## Finding a crystal with a chosen ionisation energy among films that contain oxygen

Among 9 films that contain oxygen, a crystal is sought whose ionisation energy is 5.252 eV, within 0.090 eV. Each candidate is calculated in turn with PW91, using GPAW 26.7.0. Structural relaxation had been carried out earlier with PBEsol, not with the method of these calculations. For each candidate, previous calculations provide the band gap, as shown below.

| candidate | crystal structure | film | band gap (eV) |
|---|---|---|---|
| TaGaO4(110) | I4_1/amd | 9.1 Å | 3.436 |
| LiGaO2(100) | Pna2_1 | 13.5 Å | 2.059 |
| SnO2(001) | rutile | 6.4 Å | 0.903 |
| Nb2O5(010) | Pmmn | 19.3 Å | 0.947 |
| MnWO4(001) | P2/c | 7.5 Å | 0.683 |
| ZnO(10-10) | wurtzite | 8.4 Å | 1.078 |
| TiO2(100) | – | 12 Å, O at the surface | 1.592 |
| BiVO4(110) | I4_1/amd | 7.7 Å | 2.114 |
| MgZnO2(010) | – | 11 Å, Mg at the surface | 1.744 |

Among films that contain oxygen, a larger band gap has in earlier results mostly gone with a higher ionisation energy. The search makes use of this.

1. For the first candidate, Nb2O5(010), the ionisation energy is found to be 5.854 eV.
2. The result exceeds the target, so the search turns to a smaller band gap. With MnWO4(001), whose band gap is 0.683 eV, the value is 5.210 eV.

This lies within the tolerance of the target, and the crystal is the one looked for. The search ends after two runs.